In this exercise we ask at which pressure the volume per atom of ZnSn2O3 (P4/nmm) reaches 16.161 Å³, within 0.030 Å³. We answer the question with LDA calculations in SIESTA 5.4.2. Keep in mind that runs are available only at 0, 0.5, 1 and 2 GPa, so the answer has to be one of these values.

The first calculation, at 0 GPa, yields 16.484 Å³.

Since the value is too high and pressure lowers the volume per atom, there is no need to test settings on the other side. The next run, at 1 GPa, produces 16.177 Å³. The result is within the accepted tolerance, so we can stop.